Our question concerns FeNi2Pt (R-3m): for which strain along [0001] under uniaxial stress is its mean nearest-neighbour distance equal to 2.475 Å, within a tolerance of 0.001 Å? We answer it by calculation, using SevenNet 0.13.0 with SevenNet-l3i5. In the present case, a calculation can be run at -1, -0.5, 0, +0.5 and +1 % only.

We begin at -0.5 % and obtain 2.480 Å. The current value is too high. From physics we expect the following: stretching a crystal usually moves its atoms apart. Following this, we continue with -1 % and obtain 2.474 Å. This lies within the tolerance, and we stop the search at this point.